At which share of Rb replaced by Cs does the entropy at 298 K of RbBr (rock salt) come to 57.9 J/(K·mol of atoms), to within 0.2 J/(K·mol of atoms)? This question is addressed through PBEsol calculations carried out in VASP 6.6.1. The available settings are limited to 0, 25, 50, 75 and 100 %, and calculations at intermediate values are not possible.

The initial run was made at 0 % and produced 54.1 J/(K·mol of atoms). The starting setting was the most extreme one available. Its value fell short of the target. Settings on the far side do not exist, so the search moved the other way. With 25 %, the value is 55.7 J/(K·mol of atoms). A straight line through the last two runs reaches the target at about 59 %. The nearest available setting is 50 %, which gave 57.0 J/(K·mol of atoms). A linear estimate from the last two results places the target at about 67 %. The run was made at 75 %, the closest setting available, and yielded 57.9 J/(K·mol of atoms). This value agrees with the target of 57.9 J/(K·mol of atoms) within the tolerance, and the search ends here.